**Tuning the density of LaP (rock salt) by share of P replaced by As**

Which share of P replaced by As gives LaP (rock salt) a density of 5.7 g/cm³? The tolerance is 0.1 g/cm³. Runs with PBEsol in Quantum ESPRESSO settle this. The permitted settings are 0, 25, 50, 75 and 100 %. Runs at other settings are not possible.

The first run, at 75 %, gives 6.0 g/cm³. The value is too high. One run gives no direction. The second run, at 25 %, yields 5.5 g/cm³. By a linear estimate, the target lies near 45 %. The next run uses 50 %, which is nearest. It gives 5.8 g/cm³. This lies within the tolerance, and the search ends.